## Band gap of WMo2TeO12 (P4) as a function of biaxial strain in the (100) plane

For WMo2TeO12 (P4), which biaxial strain in the (100) plane gives a band gap of 1.084 eV? Within 0.004 eV is close enough. Calculations with r2SCAN in VASP 6.6.1 will tell. Runs are only possible at -2.25, -1.5, -0.75 and 0 %.

To begin, we take -0.75 %. This yields 1.026 eV. The value is below the target. To find out which way to move, we add a run at 0 %. This gives 0.998 eV.

A linear estimate from the last two points puts the target near -2.30 %. We run at -2.25 %, the closest setting on offer, and get 1.087 eV. This is within the tolerance, so the search ends.